To find the biaxial strain in the (11-20) plane for which the density of Cr2O3 (R-3c) is 5.093 g/cm³ (within 0.006 g/cm³), I ran a series of rigid-ion Morse calculations in LAMMPS. Only -0.5, 0, +0.5 and +1 % can be used as settings.

A first run at 0 % results in 5.141 g/cm³. At this point the result was too high. It is known that stretching a crystal usually lowers its density, so the next run used +1 % and gave 5.083 g/cm³.

With the target between the values at 0 % and +1 %, I chose +0.5 %, which lies between these settings, and obtained 5.112 g/cm³. Between the neighbouring settings +0.5 % and +1 % the result crosses the target of 5.093 g/cm³, but neither run falls within the tolerance. Of the two, +1 % is closer, at 5.083 g/cm³. Interpolating linearly, I estimate that the target would be reached at about +0.83 %.